This search looks for the shear strain between [110] and [001] that brings the Fermi velocity of CoSi2 (fluorite) to 7.51 ×10⁵ m/s, to within 0.03 ×10⁵ m/s, using r2SCAN in the unnamed code. Runs are available at 0, +2.25, +4.5 and +6.75 % and at no other settings.

At 0 %, the opening run comes out at 7.86 ×10⁵ m/s. The search began at the edge of the range, where the result turned out too high. That narrowed the options to settings on one side only, and the following run, with +2.25 %, gives 7.73 ×10⁵ m/s. Fitting a straight line to the last two points puts the target near +6.1 %. At +6.75 %, the nearest setting available, the result is 7.46 ×10⁵ m/s. Since the results at +2.25 % and +6.75 % bracket the target, the search moves to +4.5 %, in between them, and obtains 7.61 ×10⁵ m/s. Settings +4.5 % and +6.75 % sit next to each other in the available range, and the target of 7.51 ×10⁵ m/s falls between their results. Neither is close enough to count, however. The best that can be offered is +6.75 %, which gives 7.46 ×10⁵ m/s, together with a linear estimate of about +6.0 % for where the target would be reached.